In this section I look among 9 crystals of space group R-3 for one whose density is 4.042 g/cm³, to within 0.100 g/cm³. Each candidate was calculated in turn with WC, using GPAW. I list here the mean atomic mass of the candidates, a quantity already available for all of them.

```
candidate,mean atomic mass (u)
HfZnO3,58
PdSnF6,42
LiNbO3,30
ZnSnO3,46
Si,28
PdSnBr6,88
Li8HfO6,22
LiBiBr6,87
Li8PbO6,24
```

In earlier results for crystals of space group R-3, the mean atomic mass and the density have mostly risen together, a higher mean atomic mass going with a higher density. I follow this trend in picking the next candidate. The search starts with HfZnO3. Its density is 8.448 g/cm³. The result is above the target. Moving to a lower mean atomic mass, I took Li8HfO6, at 22 u, which gives 4.053 g/cm³. The search is over: this is the crystal that meets the target of 4.042 g/cm³.